The question addressed here is at which biaxial strain in the (001) plane the mean nearest-neighbour distance of W2MoO9 (Cmmm) equals 1.9208 Å to within 0.0020 Å. Calculations with PBEsol in VASP 6.6.1 are used to answer it. The available runs are restricted to the settings 0, +1.5, +3 and +4.5 %.

The search starts at 0 %, where the result is 1.9006 Å. The last value was too low. Because stretching a crystal usually moves its atoms apart, the search continued at +3 %, where the value is 1.9213 Å. The value is within the tolerance of the target, so the search stops here, after two runs in total.